I looked for the biaxial strain in the (001) plane at which the volume per atom of Si3Ge5 (Cm) reaches 22.67 Å³, within 0.04 Å³, by calculating it with PBEsol in GPAW. Only 0, +1, +2 and +3 % can be used as settings.

A first run at +1 % results in 22.08 Å³. I found the value to be too low. As stretching a crystal usually gives it more volume, the next setting to try was +2 %, and it gave 22.37 Å³. A linear estimate from the last two points gives about +3.0 %, so I chose the nearest available setting, +3 %. This yields 22.66 Å³. This is within the tolerance of the target, so I stopped the search here.

All runs discussed above are listed in the table that follows, from first to last.

| strain (%) | volume per atom (Å³) |
|---|---|
| 1 | 22.08 |
| 2 | 22.37 |
| 3 | 22.66 |